Screening crystals of space group P3m1 for a target volume per atom

Target: a volume per atom of 15.485 Å³, within 0.600 Å³, among 15 crystals of space group P3m1. Calculations run one candidate at a time, with PET-OMAD-S in UPET.

Each candidate is listed with its mean atomic mass, which is already known.

| candidate | mean atomic mass (u) |
|---|---|
| AlBP2 | 24.93 |
| AlGaBN3 | 24.92 |
| ScAl2InAs4 | 64.18 |
| HfTiC2 | 62.59 |
| Al2GaIn3As6 | 76.47 |
| Zr2HfSiC4 | 54.63 |
| Zn3Cd3TeS5 | 68.44 |
| Si2Ge | 42.93 |
| YGaN2 | 46.66 |
| Tl2Pt4P3I3 | 138.56 |
| Y3Sc2InP6 | 54.77 |
| ZnPb2SeS2 | 103.81 |
| Si3SnC4 | 31.38 |
| In3As2P | 87.55 |
| Zn3CdSe2S2 | 66.33 |

Earlier results for crystals of space group P3m1 show that those with a higher mean atomic mass mostly have a larger volume per atom. This guides the choice.

First candidate: Y3Sc2InP6, with a volume per atom of 20.487 Å³.

Since the value is too high, AlBP2 is tried next for its lower mean atomic mass of 24.93 u. It gives 15.728 Å³.

Found after two runs: this crystal is within the tolerance of the target value.